Among 14 crystals that contain fluorine, I searched for one with a band gap on the k-point mesh of 0.6 eV, to within 0.1 eV, calculating candidates one by one with PBE+U in VASP 6.6.1. Gaps under 0.1 eV are given as zero.

Earlier calculations give the following formation energy for the candidates:

| candidate | structure | formation energy (eV/atom) |
|---|---|---|
| K2CrF5 | C2/m | −3.13 |
| Cs4MnPd3F12 | R-3m | −2.33 |
| Mn2NiO2F5 | P-1 | −2.25 |
| CoAg2F5 | C2/c | −1.75 |
| VCoO3F | Cmc2_1 | −2.04 |
| Fe4O3F5 | Cmcm | −2.21 |
| KMgMnF6 | Imma | −3.23 |
| Cs2MnFeF8 | P2_1/c | −2.90 |
| Li2NiOF2 | P4/nmm | −2.51 |
| Cs2CoAuF6 | R-3m | −2.24 |
| NaMn2PbF9 | C2/c | −2.82 |
| Cs3Ni2F9 | P6_3/mmc | −2.48 |
| RbNa2Ni3F9 | P6_3/mmc | −2.57 |
| K3NaCo2F8 | P-3m1 | −2.69 |

For crystals that contain fluorine, earlier results suggest that the band gap on the k-point mesh is mostly smaller when the formation energy is higher. I pick the next candidate with this in mind.

For NaMn2PbF9, the first candidate, I get 1.1 eV. The result is too high. Next is K3NaCo2F8, whose formation energy is higher at −2.69 eV/atom, and it gives 3.4 eV. K3NaCo2F8 did not behave as the rule of thumb predicts and moved the value away from the target. I conclude that the formation energy is not everything and continue. To bring the value down I go to a higher formation energy: CoAg2F5 at −1.75 eV/atom gives 0.7 eV. That matches the target of 0.6 eV, so the search ends here after three runs.